The task is to find the strain along [100] under uniaxial stress at which the density of BiSbTe2Se (P2_1/m) reaches 7.151 g/cm³, within 0.006 g/cm³. Each run is a PBE+D3(BJ) calculation in VASP. Calculations can be performed at -2.4, -1.2, 0, +1.2 and +2.4 % only.

Starting at 0 %, the run returns 7.178 g/cm³. The current value is too high. Since stretching a crystal usually lowers its density, the next run uses +2.4 %, which gives 7.120 g/cm³.

The last two runs define a straight line that meets the target at about +1.1 %. The nearest possible setting, +1.2 %, yields 7.147 g/cm³. The result matches the target 7.151 g/cm³ within the tolerance, so no further runs are needed.

Each run mentioned so far is listed below, ordered by the time it was made.

| strain (%) | density (g/cm³) |
|---|---|
| 0 | 7.178 |
| 2.4 | 7.120 |
| 1.2 | 7.147 |